# Work function of TaNbC2 (P4/mmm) as a function of thickness of a film with (110) faces

The aim is to find the thickness of a film with (110) faces at which TaNbC2 (P4/mmm) has a work function of 3.543 eV to within 0.010 eV. Each run is a WC calculation in GPAW. The calculations start from structures that had already been relaxed with PBEsol. The accessible settings are limited to 4.4, 6.7, 8.9 and 11.1 Å.

The search begins at 4.4 Å, with a result of 3.405 eV. Too low a value from the first run, made at the outermost setting, leaves one side to search. Running 6.7 Å next yields 3.549 eV. This is within the tolerance, so the search ends after two runs.